We sought the share of Si replaced by Sn at which the band gap of Si3N4 (P6_3/m) reaches 3.1 eV, within 0.2 eV, using PBEsol calculations in VASP. Runs can be carried out only at 0, 16.7, 66.7 and 83.3 %, with no intermediate settings.

At 0 %, the initial run returns 4.2 eV. With the first run placed at one end of the range of settings and its result too high, all remaining candidates lie on a single side. Among them, 66.7 % comes next, and it gives 1.1 eV. According to a linear estimate from the last two runs, the target is reached at about 24 %. At 16.7 %, the closest available setting, we find 3.0 eV. The value is within the tolerance, which ends the search.